# Looking through crystals that contain aluminium for a set formation energy

Among 11 crystals that contain aluminium, we look for a formation energy of −3.1893 eV/atom, within 0.1000 eV/atom. Calculations with PBEsol in CP2K 2026.2 handle one candidate at a time.

For each candidate, the volume per atom comes from earlier calculations. They are listed below.

```
candidate             volume per atom (Å³)
CaAl2 (cubic Laves)                 21.201
AlInS3 (P6_3/mmc)                   20.630
Al2Ir (antifluorite)                16.861
HfAlGaMoO8 (Cm)                     12.333
Sc3AlO6 (Cm)                        11.203
Al3Cu (C2/m)                        14.949
Al3GaSb3P (Pm)                      27.300
AlGa2InAs4 (Amm2)                   24.672
AlPt (CsCl type)                    14.428
AlSi2Se6 (C222)                     32.846
Al5Cu2Ru3 (P2/m)                    13.194
```

Earlier results for crystals that contain aluminium show a pattern. Those with a larger volume per atom mostly have a higher formation energy. That helps steer the search.

1. The search opens with CaAl2. Its formation energy is −0.3248 eV/atom.
2. This is above the target. A candidate with a smaller volume per atom should help, and Sc3AlO6 has one, at 11.203 Å³. Its result is −3.4007 eV/atom.
3. Following a straight line through the last two points leads to a volume per atom of about 11.890 Å³. Among the remaining crystals, HfAlGaMoO8 is closest, at 12.333 Å³. It yields −2.5330 eV/atom.

The search ends here without a match. Judging by the results so far and the rule that guided the search, the wanted crystal should have a volume per atom between 11.203 Å³ and 12.333 Å³. None of the untried candidates falls in that range. The closest result came from Sc3AlO6, with −3.4007 eV/atom.